We search 12 crystals that contain indium for one with a minimum direct gap of 1.44 eV, within 0.10 eV, and calculate each candidate in turn with HSE06@PBE in GPAW. A relaxation with LDA provides the crystal structures for these calculations.

Below, each candidate comes with its known mean atomic mass.

```
candidate   structure  mean atomic mass (u)
AlIn2AsP2        Imm2                    66
In2AsP           P3m1                    84
AlGa6InAs8      I-42m                    72
AlInO3           C2/m                    38
In2Si2O7         C2/m                    36
Al2InP3         I-4m2                    44
In2Si3O9     P6_3/mcm                    33
AlIn7As2P6         Pm                    73
AlGaInAs3        P3m1                    73
Al5InN6            R3                    28
Al4GaInN6        P3m1                    31
Al2GaInSe6         Cm                    71
```

Among crystals that contain indium, a higher mean atomic mass mostly goes with a smaller minimum direct gap, according to earlier results. This guides which candidate we try.

1. First comes AlGaInAs3, with a result of 1.08 eV.
2. The value falls short, and AlIn2AsP2 (mean atomic mass 66 u, which is lower) comes next, giving 1.94 eV.
3. A straight line through the last two results puts the target at a mean atomic mass of about 70 u. Of the crystals left, Al2GaInSe6 comes nearest, with 71 u. It gives 2.20 eV.
4. The result for Al2GaInSe6 runs against the rule of thumb, so other factors besides the mean atomic mass play a part. We need a lower result, so we take AlGa6InAs8, with a higher mean atomic mass of 72 u. The calculation gives 1.45 eV.

This is the crystal we look for, and no further candidates are needed.